**Crystals of space group R3 screened for a given band gap**

The band gap was to come to 4.452 eV, within 0.100 eV, for one of 14 crystals of space group R3. The candidates were calculated singly with AM05 in VASP 6.6.1. Known values of the mean atomic mass for the candidates were as follows:

```
candidate	mean atomic mass (u)
AlGa2InO6	37.7
NaNb2HO6	30.6
SrSiSb	79.2
Li2HfMoO6	38.4
Li7TaO6	23.3
NaNb2CuO6	36.8
NaLiVBiO6	38.6
Li2VBiO6	37.0
LaAlGa2O6	40.1
SrSiAs	63.5
Na2VBiO6	40.2
NaLiNb2O6	31.2
Ru4GeSn3	104.1
SrSiP	48.9
```

For crystals of space group R3, a higher mean atomic mass had mostly gone with a smaller band gap in earlier results, and this was used to decide which candidate to try.

For NaNb2CuO6, the first candidate, the band gap came out as 0.927 eV.

Since the value fell short of the target, Li7TaO6, with its lower mean atomic mass of 23.3 u, was taken next, giving 4.454 eV.

That result was within the tolerance, and the search among the crystals ended with this one.